This entry searches 9 crystals of space group I-42m for an effective hole mass of 0.988 mₑ, allowing a deviation of 0.040 mₑ. Each candidate is calculated separately with PBEsol in VASP. Previous calculations have established the band gap of all candidates. The values are collected in the table that follows.

```
candidate   band gap (eV)
RbYSn2O6            1.472
LiInCd2Se4          1.114
ZrHf3S8             0.944
KScHf2O6            3.211
ZrHf2TiO8           3.349
LaYGa2O6            3.628
NaGdTi2O6           2.090
Zn2InAgS4           0.986
Zn2GaCuS4           1.300
```

Within crystals of space group I-42m, earlier calculations show that a larger effective hole mass mostly accompanies a larger band gap. Candidates are chosen with this in mind.

1. The search begins with Zn2GaCuS4. Its effective hole mass is calculated to be 0.407 mₑ.
2. A larger band gap is called for, as the last value was too low. For KScHf2O6, with a band gap of 3.211 eV, the calculation gives 1.181 mₑ.
3. The value lies above the target. The search therefore turns to NaGdTi2O6, whose band gap of 2.090 eV is smaller, and obtains 0.995 mₑ.

This crystal therefore meets the requirement, and the search ends.